Picking a crystal from crystals that contain strontium by its band gap

The task is to pick out, among 9 crystals that contain strontium, one with a band gap of 4.8 eV, within 0.1 eV. Each candidate is calculated in turn with r2SCAN+rVV10 in VASP. The mean atomic mass of all candidates is already available and is shown below.

| candidate | mean atomic mass (u) |
|---|---|
| SrCl2 (R3m) | 52.84 |
| SrHfBr6 (Fm-3m) | 93.19 |
| SrSiI6 (R-3m) | 109.64 |
| Sr2Sb3P (P3m1) | 95.25 |
| SrO (rock salt) | 51.81 |
| SrHfBr6 (R-3) | 93.19 |
| Sr2Sb3P (P-3m1) | 95.25 |
| SrTa2As4 (I422) | 107.03 |
| Sr2PbSe3 (P-3m1) | 103.23 |

In earlier calculations on crystals that contain strontium, a higher mean atomic mass has mostly been accompanied by a smaller band gap, which gives the search a sensible direction. The calculation begins with SrHfBr6 (R-3) and returns 3.1 eV. Being too low, the result points towards a lower mean atomic mass, so SrCl2 is tried next. Its mean atomic mass is 52.84 u, and it yields 4.8 eV. That falls inside the tolerance, so this is the crystal the search set out to find.